Task: find the biaxial strain in the (001) plane that brings the volume per atom of InI3 (P2_1/c) to 42.68 Å³. The result may deviate by 0.10 Å³. We compute with r2SCAN+D3(BJ) in VASP. The search is limited to the settings -3, -1.5, 0, +1.5 and +3 %.

A run at 0 % comes first. It returns 44.04 Å³. The value so far is too high. We know that stretching a crystal usually gives it more volume. The next setting is therefore -1.5 %. It gives 43.37 Å³. The linear estimate from the last two runs is about -3.0 %. We run the nearest setting, -3 %. The result is 42.70 Å³. This is close enough. The search is complete after three runs.